Looking through crystals that contain magnesium for the right effective electron mass

We have 12 crystals that contain magnesium and want one whose effective electron mass is 0.09 mₑ, give or take 0.01 mₑ. The effective electron mass is calculated with SIESTA at the WC level, one crystal at a time.

From earlier calculations we already know the minimum direct gap of each candidate:

| candidate | structure | minimum direct gap (eV) |
|---|---|---|
| Ba2MgB2O6 | R-3m | 4.8 |
| MgCd3Te4 | Amm2 | 1.0 |
| Mg2Ag2CS | P4mm | 0.3 |
| MgCd3Se4 | Amm2 | 1.0 |
| Mg3Zn3Cd2O8 | Cm | 0.6 |
| Li2Mg2CS | P4mm | 1.2 |
| MgZnTeSe | Pmm2 | 1.3 |
| Mg3ZnSeS3 | Pmm2 | 2.6 |
| Mg3HgSeS3 | P3m1 | 1.4 |
| Mg3BeO4 | I-42m | 3.7 |
| MgZnCdSe3 | P3m1 | 1.1 |
| MgSnN2 | R-3m | 1.8 |

In earlier results for crystals that contain magnesium, the minimum direct gap and the effective electron mass mostly rise together, with a larger minimum direct gap going with a larger effective electron mass. This tells us which candidate to pick.

We start with MgZnTeSe, whose effective electron mass comes out as 0.13 mₑ. Since the value is too high, we look for a smaller minimum direct gap. MgCd3Te4 has 1.0 eV, and its result is 0.08 mₑ. The result is near enough to 0.09 mₑ, and this crystal is the one we wanted.